Target: a density of states near the Fermi level of 0.650 states/eV per atom for Al2RhIr (P4/mmm), within 0.010 states/eV per atom. Calculations with PBEsol in VASP 6.6.1 search over thickness of a film with (110) faces. The search is limited to runs at 4.2, 6.3, 8.4 and 10.5 Å.

Starting at 8.4 Å gives 0.432 states/eV per atom. The value falls short of the target, and the right direction is not yet clear. At 4.2 Å, the result is 0.643 states/eV per atom. That meets the target of 0.650 states/eV per atom within tolerance. The search stops here, after two runs.